Crystals that contain germanium: search for a given minimum direct gap

Goal: find among 9 crystals that contain germanium a crystal whose minimum direct gap is 2.90 eV, within 0.10 eV. Each candidate was calculated separately with mBJ in VASP. All calculations started from structures that had been relaxed with r2SCAN.

The candidates and their already known mean atomic masses were as follows.

| candidate | mean atomic mass (u) |
|---|---|
| Si7Ge4Sn (Cm) | 50.5 |
| Sc2SiGeO7 (Cm) | 27.5 |
| HfTiGe2O8 (I-4) | 41.6 |
| HfGeO3 (cubic perovskite) | 59.8 |
| HfSi2GeO8 (P-1) | 36.3 |
| Ti2GeO6 (C222) | 29.4 |
| Li2GeO3 (Cmc2_1) | 22.4 |
| Ge3N4 (P6_3/m) | 39.1 |
| Si2GeSnO8 (P-1) | 31.3 |

Earlier results for crystals that contain germanium showed that those with a higher mean atomic mass mostly have a smaller minimum direct gap. This guided the choice of candidates. First calculated was HfSi2GeO8, with a minimum direct gap of 4.65 eV. The value was above the target. We moved to a higher mean atomic mass and took Si7Ge4Sn (50.5 u), which gave 0.94 eV. From a linear estimate through the last two results, the target lay near a mean atomic mass of 43.0 u. Of the candidates left, HfTiGe2O8 came closest with 41.6 u. It gave 3.69 eV. Between 41.6 u and 50.5 u was where the mean atomic mass of the wanted crystal should have been, according to the search rule and the results collected. When the search ended, no candidate left untried had a mean atomic mass in that range. The result nearest to it came from HfTiGe2O8, at 3.69 eV.